Adjusting biaxial strain in the (0001) plane to reach a set in-plane stress for LaAuGe (P6_3mc)

Calculations with r2SCAN in VASP are used to find the biaxial strain in the (0001) plane at which the in-plane stress of LaAuGe (P6_3mc) equals 2.4 GPa to within 0.2 GPa. The search is confined to -1.5, -0.75, +0.75 and +1.5 %, since runs are possible at these settings only.

At -0.75 %, the first calculation yields -1.1 GPa. Status: the value is too low. It is known that more stretching needs more tensile stress. Setting +0.75 % lies on the side this indicates, and its result is 1.2 GPa. The last two runs, joined by a straight line, point to roughly +1.53 %. Run at +1.5 %: 2.4 GPa. This agrees with the target within tolerance, which ends the search.

For reference, the following table gives every run made so far, in chronological order.

| strain (%) | in-plane stress (GPa) |
|---|---|
| -0.75 | -1.1 |
| 0.75 | 1.2 |
| 1.5 | 2.4 |